We search 10 crystals that contain hafnium for an elastic constant C44 of 90 GPa, within 7 GPa, calculating one candidate at a time with LDA in Quantum ESPRESSO 7.5. Here is the volume per atom for each candidate, taken from earlier calculations.

```
candidate,structure,volume per atom (Å³)
HfPtGe,half-Heusler,18.623
HfInPd2,Heusler,16.700
Hf2TiC3,P-3m1,11.250
HfSeS,P3m1,21.944
ZrHfSe4,P-3m1,23.402
HfMnIrGe,F-43m,14.099
HfC,rock salt,11.985
HfH2,I4/mmm,8.304
HfO2,rutile,12.121
HfBN2Cl,I-4m2,13.027
```

Here the volume per atom helps us. For crystals that contain hafnium, earlier results show that a larger volume per atom mostly means a lower elastic constant C44, so we pick candidates accordingly.

First up is ZrHfSe4. It comes out at 15 GPa. The result is below the target, so we go for a smaller volume per atom. With HfPtGe, at 18.623 Å³, we get 85 GPa. This crystal meets 90 GPa, and we need to look no further.